To find the biaxial strain in the (001) plane that gives Na2SO4 (Fddd) a band gap of 4.843 eV (within 0.010 eV), I ran SIESTA with WC at several settings. Keep in mind that the settings are limited to 0, +1.5, +3 and +4.5 %.

The first run, at +1.5 %, gave 4.930 eV.

The value was too high. With one point I didn't know the direction, so I tried +3 %. That gave 4.836 eV.

This lies within the tolerance of the target. The search took two runs.